Selecting from crystals of three elements by mean nearest-neighbour distance

Among 11 crystals of three elements, we look for one with a mean nearest-neighbour distance of 2.47 Å, within 0.02 Å. The mean nearest-neighbour distance is calculated with LDA using SIESTA, for one candidate after another. We start from the mean atomic mass, which is known for all candidates. It is listed here:

| candidate | structure | mean atomic mass (u) |
|---|---|---|
| AlGaSe3 | Cm | 66.72 |
| Cd2SeS | Amm2 | 83.96 |
| Zr3HfSe8 | P-43m | 90.33 |
| ScNbGa2 | Pmmm | 69.33 |
| Mg2SeS | Ima2 | 39.91 |
| Ni6MoSn | Pmm2 | 70.85 |
| CdSnPb | Fmmm | 146.11 |
| CdCuSb | half-Heusler | 99.24 |
| Sn2TeSe | R-3m | 111.00 |
| PbSnS2 | R-3m | 97.51 |
| NbW3Se8 | P-6m2 | 106.35 |

Earlier results for crystals of three elements show that those with a higher mean atomic mass mostly have a larger mean nearest-neighbour distance, and this guides the choice of candidates.

The first candidate is Zr3HfSe8, with a mean nearest-neighbour distance of 2.64 Å. This is too high, so a crystal with a lower mean atomic mass comes next: ScNbGa2, with 69.33 u. It gives 2.80 Å. Here the result for ScNbGa2 went the wrong way, against what the rule of thumb suggests. The mean atomic mass is therefore not all that counts. We continue with the search. The next candidate, Mg2SeS, has a lower mean atomic mass (39.91 u), as the last result was too high. It gives 2.47 Å. This crystal therefore meets the target, and the search stops after three runs.